**Locating a specified minimum direct gap among crystals of space group R3m that contain phosphorus**

The search covers 9 crystals of space group R3m that contain phosphorus. Target: a minimum direct gap of 2.2 eV, tolerance 0.1 eV. Each candidate is calculated separately with PBEsol in Quantum ESPRESSO.

Formation energy for each candidate, from earlier calculations:

```json
[
  {"candidate": "Al3B2AsP4", "formation energy (eV/atom)": -0.17},
  {"candidate": "Al6GaP7", "formation energy (eV/atom)": -0.55},
  {"candidate": "Al5In2P7", "formation energy (eV/atom)": -0.45},
  {"candidate": "AlIn6As3P4", "formation energy (eV/atom)": -0.23},
  {"candidate": "Al2Ga5As6P", "formation energy (eV/atom)": -0.36},
  {"candidate": "AlGa4P4N", "formation energy (eV/atom)": -0.39},
  {"candidate": "AlGa3P4", "formation energy (eV/atom)": -0.45},
  {"candidate": "In4CdP4Se", "formation energy (eV/atom)": -0.27},
  {"candidate": "Al7Sb2As2P3", "formation energy (eV/atom)": -0.35}
]
```

Guide for crystals of space group R3m that contain phosphorus: a higher formation energy mostly means a smaller minimum direct gap, according to earlier results.

The first candidate is Al7Sb2As2P3, with a minimum direct gap of 0.6 eV.

Since the value falls short of the target, Al6GaP7 is chosen next for its lower formation energy of -0.55 eV/atom. Result: 2.1 eV.

The target of 2.2 eV is met by this crystal, and the search stops here.